This part of the data set looks for a crystal among 9 crystals that contain lithium whose band gap is 2.204 eV, to within 0.090 eV. Candidates are calculated one after the other with PBE in VASP 6.6.1. Earlier calculations supply the formation energy of the candidates, and the table below gathers these values.

```json
[
  {"candidate": "NaLiV4O8", "structure": "F-43m", "formation energy (eV/atom)": -2.2638},
  {"candidate": "LiMg2Pt", "structure": "Heusler", "formation energy (eV/atom)": -0.6306},
  {"candidate": "LiCuSi2", "structure": "Cmcm", "formation energy (eV/atom)": -0.0839},
  {"candidate": "SrLiLaTi3O9", "structure": "P3m1", "formation energy (eV/atom)": -3.0780},
  {"candidate": "Li2NbAsO6", "structure": "R3", "formation energy (eV/atom)": -2.0361},
  {"candidate": "Li2CuSb", "structure": "F-43m", "formation energy (eV/atom)": -0.4324},
  {"candidate": "Li4InAgSn2", "structure": "R-3m", "formation energy (eV/atom)": -0.3197},
  {"candidate": "Li4GeS4", "structure": "Cmcm", "formation energy (eV/atom)": -1.0477},
  {"candidate": "Li6Br3N", "structure": "I4/m", "formation energy (eV/atom)": -1.1311}
]
```

For crystals that contain lithium, earlier results show that the formation energy and the band gap mostly move in opposite directions, with a higher formation energy usually meaning a smaller band gap. This pattern guided which candidates were tried.

The search begins with LiCuSi2, and the calculation gives 0.000 eV. The result is too low. A crystal with a lower formation energy is chosen next, namely Li2NbAsO6, with -2.0361 eV/atom, and the calculation gives 2.820 eV. That result is too high, so the next candidate is a crystal with a higher formation energy: Li6Br3N, whose formation energy is -1.1311 eV/atom. It gives 2.247 eV. This crystal is the one that was looked for, and the search stopped here.